The question was which of 13 crystals that contain aluminium reaches a minimum optical phonon frequency of 120 cm⁻¹ within 6 cm⁻¹, and we answered it by calculating one candidate at a time with CHGNet 0.3.0+D3(BJ) in the chgnet package. For each candidate the volume per atom is already known from earlier calculations:

```
candidate         volume per atom (Å³)
Al2GaAsP2 (Imm2)                 20.86
LiAlO2 (R-3m)                     8.03
InAlN2 (P3m1)                    12.99
ScAl2N3 (P3m1)                   11.64
Al4SbAsP2 (Pmm2)                 22.35
AlInP2 (R3m)                     22.29
Al2GaN3 (P3m1)                   10.78
Sc3Al3WO12 (R3)                  10.35
Sc2AlN3 (P-3m1)                  10.15
AlInAs2 (R3m)                    25.10
YAl2N3 (P3m1)                    12.84
Al4Te2SeS (P3m1)                 25.30
Sc2AlN3 (Immm)                   10.16
```

The choice is guided by earlier results for crystals that contain aluminium, in which a larger volume per atom mostly came with a lower minimum optical phonon frequency. A first calculation for Sc2AlN3 (Immm) yields a minimum optical phonon frequency of 188 cm⁻¹. The result exceeds the target, so the next choice was InAlN2, with its larger volume per atom of 12.99 Å³. It gives 118 cm⁻¹. This is within the tolerance, so the crystal sought has been found after two runs.